I looked for a volume per atom of 26.8 Å³, within 0.3 Å³, among 11 crystals that contain hafnium. Each candidate was calculated in turn, using r2SCAN+D3(BJ) in VASP 6.6.1.

These are the known mean atomic masses of the candidates:

```
candidate,structure,mean atomic mass (u)
HfSn2SeS5,Cm,73
Hf3Ta2Te2Se8,P3m1,119
Hf2Sn2Te4SeS3,Pm,107
HfMoS4,R3m,67
Hf2TeSe3,P-3m1,120
ZrHf4S10,C2/m,75
Hf3Se5S,P31m,107
Hf2Se2C,I4/mmm,105
Zr2Hf3Te5S5,P3m1,101
HfTe2,Pa-3,145
HfWSeS3,P3m1,90
```

For crystals that contain hafnium, earlier results show a clear trend. A higher mean atomic mass usually means a larger volume per atom. So I picked candidates with that in mind.

First up was Hf3Se5S. The result was 24.7 Å³. The result was below the target. So I went to a higher mean atomic mass and chose Hf2TeSe3 (120 u). That gave 26.3 Å³. Too low. Next was HfTe2, with a higher mean atomic mass of 145 u. The result was 29.3 Å³. The search came up empty after three runs. For a target of 26.8 Å³, the results and the search rule say the mean atomic mass should lie between 120 u and 145 u. No untried candidate does. Hf2TeSe3 was the closest, at 26.3 Å³.